For Li (bcc), we need the biaxial strain in the (111) plane at which its product of resistivity and mean free path comes to 9.358 ×10⁻¹⁶ Ω m² within 0.010 ×10⁻¹⁶ Ω m². We find it with PBEsol runs in the unnamed code. Any run has to use one of -2.25, -1.5, -0.75 and 0 %.

The first run, at 0 %, gives 9.412 ×10⁻¹⁶ Ω m².

Starting from an extreme setting left just one direction open once the first value proved too high. Next in line is -1.5 %, which yields 9.277 ×10⁻¹⁶ Ω m².

From a straight line through the two latest results, the target should lie near -0.60 %. The closest setting, -0.75 %, gives 9.353 ×10⁻¹⁶ Ω m².

The target of 9.358 ×10⁻¹⁶ Ω m² is thus met within the tolerance after three runs.